Using r2SCAN in VASP, we searched for the biaxial strain in the (0001) plane at which MgHgS2 (R3m) has a band gap of 1.06 eV, within 0.01 eV. Only -3, -1.5, 0 and +1.5 % are available as settings for the runs.

The run at 0 % gives 1.13 eV. Since the result is too high, we tried -1.5 % to see the trend. It gives 1.16 eV. Since the result moved away from the target, we tried +1.5 % instead. It gives 1.06 eV. This lies within the tolerance, which ends the search after three runs.